**Finding a target mean nearest-neighbour distance for Co3RuSi4 (R3) by varying the strain along [1-100] under uniaxial stress**

Our question is simple to state: what strain along [1-100] under uniaxial stress brings the mean nearest-neighbour distance of Co3RuSi4 (R3) to 2.345 Å, to within 0.001 Å? Calculations with SevenNet-0 in SevenNet 0.13.0 will tell us. Runs are available at -4.5, -3, -1.5 and 0 % and at no other settings.

Our starting point is -4.5 %, which gives 2.321 Å. The value so far is too low. We know that stretching a crystal usually moves its atoms apart, so the next setting to try is -1.5 %. It gives 2.338 Å.

A linear estimate from the last two runs points to about -0.3 %. The nearest setting available is 0 %, and there the result is 2.345 Å. That result is close enough to 2.345 Å, and we can stop.